The target is a lattice parameter a of 4.6073 Å for YAlIn2N4 (I4/mmm), with a tolerance of 0.0030 Å. Runs with MACE-MPA-0+D3(BJ) in MACE are made at different values of the pressure until it is met. The accessible settings are limited to 0, 2, 4 and 8 GPa.

At 4 GPa, the first calculation gives 4.6376 Å. Because pressure usually shortens the lattice parameters, the search can respond to a value that is too high in a definite way. It continues with 8 GPa. That run gives 4.6063 Å. This result is within the tolerance. No further run is needed.